## Pressure as a control parameter for the lattice parameter a of KNaTa2S6 (P4/mmm)

This section describes a search for the pressure that brings the lattice parameter a of KNaTa2S6 (P4/mmm) to 4.763 Å, with a tolerance of 0.006 Å. All runs use PBEsol in the unnamed plane-wave code. Runs are restricted to the settings 0, 2, 4 and 8 GPa.

The initial setting is 0 GPa, for which the calculation gives 4.796 Å. Because pressure usually shortens the lattice parameters and the current value is too high, 4 GPa is chosen for the next run. It yields 4.731 Å. The last two runs are joined by a straight line, which meets the target at roughly 2.0 GPa. A run at 2 GPa, the nearest available setting, yields 4.762 Å. The target is thereby met within the tolerance, so no further runs are made.

All runs described above are listed in the table below in the order in which they were carried out.

```
pressure (GPa),a (Å)
0,4.796
4,4.731
2,4.762
```